The aim is to find the pressure at which WSe2 (P6_3/mmc) has a volume per atom of 19.08 Å³, within 0.03 Å³. The volume per atom is calculated with LDA in VASP. Calculations are available only at 0, 0.5, 1, 1.5 and 2 GPa.

The search begins at 0 GPa, with a result of 19.63 Å³. So far the value is too high. The next setting, 0.5 GPa, is chosen on the side indicated by the fact that pressure lowers the volume per atom, and it gives 19.42 Å³.

A linear estimate from the last two runs places the target near 1.31 GPa. The closest setting that can be run is 1.5 GPa, and it gives 19.07 Å³. The target value 19.08 Å³ is reached within the tolerance, which ends the search.

The table below lists all runs described above, in the order in which they were performed.

<table>
<tr><th>pressure (GPa)</th><th>volume per atom (Å³)</th></tr>
<tr><td>0</td><td>19.63</td></tr>
<tr><td>0.5</td><td>19.42</td></tr>
<tr><td>1.5</td><td>19.07</td></tr>
</table>